We seek the pressure at which ZrWN2 (P4/mmm) has a mean nearest-neighbour distance of 2.1999 Å, to within 0.0005 Å. The mean nearest-neighbour distance is calculated with PBEsol using GPAW 26.7.0. Consider only 0, 1.5, 3 and 4.5 GPa, since runs at any other setting are not possible here.

The first run, at 0 GPa, gives 2.2068 Å. With the value too high, the next setting is chosen on the side indicated by the fact that pressure usually brings the atoms closer together. This is 1.5 GPa, and the result is 2.2033 Å. From the last two runs, a linear estimate gives 3.0 GPa. The run at the nearest setting, 3 GPa, yields 2.1999 Å. This lies within the tolerance, and the search ends.